**Films that contain phosphorus: screening by surface energy**

Goal: which of 12 films that contain phosphorus has a surface energy of 1.892 J/m², within 0.070 J/m²? Surface energy calculated one candidate at a time, with r2SCAN in GPAW 26.7.0. Below is the mean nearest-neighbour distance for every candidate, taken from earlier calculations.

| candidate | crystal structure | film | mean nearest-neighbour distance (Å) |
|---|---|---|---|
| AlTlAsP(11-20) | P3m1 | 10.3 Å | 2.4512 |
| Cd2PCl(11-20) | P3m1 | 6.4 Å | 2.4908 |
| In2AsP(11-20) | R3m | 8.4 Å | 2.5542 |
| InP(11-20) | wurtzite | 4.1 Å | 2.4842 |
| GaP(0001) | R-3m | 6.4 Å | 2.2606 |
| MoP(11-20) | WC type | 9.6 Å | 2.4194 |
| B3AsP2(11-20) | P3m1 | 4.9 Å | 1.9455 |
| Ga2AsP(11-20) | R3m | 4.0 Å | 2.3317 |
| BP(110) | zinc blende | 20.8 Å | 1.9488 |
| CoP(100) | Pnma | 7.5 Å | 2.1837 |
| TaAsP(100) | C2/m | 12.1 Å | 2.5461 |
| Sr3P4(010) | Fdd2 | 8.6 Å | 2.5870 |

Earlier results on films that contain phosphorus: as the mean nearest-neighbour distance rises, the surface energy mostly falls. A larger mean nearest-neighbour distance usually means a lower surface energy. This guides which candidate to try.

Cd2PCl(11-20) first. Result: 0.288 J/m². Under target, so smaller mean nearest-neighbour distance next. Candidate B3AsP2(11-20), mean nearest-neighbour distance 1.9455 Å. Result: 1.897 J/m². This crystal is the one we wanted. Search done after two runs.